The task is to find, among 14 crystals that contain chlorine, one with a band gap of 0.75 eV (within 0.07 eV). Candidates are calculated one by one using GFN1-xTB in tblite 0.8.0.

Earlier calculations give the volume per atom for each candidate:

| candidate | volume per atom (Å³) |
|---|---|
| Cu5Cl4F (I4/mmm) | 16.916 |
| Ag2BrCl (P3m1) | 29.633 |
| Ag2BrCl (Fd-3m) | 23.395 |
| AgCl (rock salt) | 21.717 |
| Cu2ICl (R-3m) | 20.520 |
| AgCl (zinc blende) | 27.684 |
| AgCl (P6_3/mmc) | 25.865 |
| CuCl (wurtzite) | 20.915 |
| ZnAg6Cl8 (Fm-3m) | 22.454 |
| AgCl (wurtzite) | 27.683 |
| Cu5AuCl6 (R3) | 21.876 |
| Cu6BrCl5 (P31m) | 21.444 |
| CuAg3Cl4 (R-3m) | 20.202 |
| CuAgCl2 (P3m1) | 23.695 |

Among crystals that contain chlorine, a larger volume per atom has mostly gone with a larger band gap in earlier results. That guides the choice here. First up is Ag2BrCl (P3m1), with a band gap of 2.49 eV. That is too high, so next is a crystal with a smaller volume per atom. This is CuCl, at 20.915 Å³, and it gives 1.79 eV. Since the result is too high, we turn to Cu5Cl4F, which has a smaller volume per atom (16.916 Å³). It gives 0.51 eV. That is too low, so next is a crystal with a larger volume per atom. This is CuAg3Cl4, at 20.202 Å³, and it gives 0.79 eV. This is the crystal we were looking for, so the search stops here.